## Determination of the pressure at which CuAg2Sn (P-6m2) attains a target density

It was to be determined at which pressure the density of CuAg2Sn (P-6m2) comes to 10.278 g/cm³ within 0.060 g/cm³. Calculations were performed with VASP 6.6.1 at the PBEsol level. The accessible settings are restricted to 0, 4, 8 and 12 GPa, and no runs are possible at any other value.

The first run, at 0 GPa, gave 9.445 g/cm³. A value that is too low has been obtained up to this point. Since pressure raises the density, the setting 8 GPa is selected next, and the result is 10.124 g/cm³. The previous change proved too small. Proceeding in the same direction, a run at 12 GPa was carried out and yielded 10.402 g/cm³. The target of 10.278 g/cm³ is bracketed by the results for 8 GPa and 12 GPa, two neighbouring settings, yet it is not met within the tolerance by either. Of the two, 12 GPa comes closest, with 10.402 g/cm³. If a straight line is drawn between the results, the target is reached at about 10.2 GPa.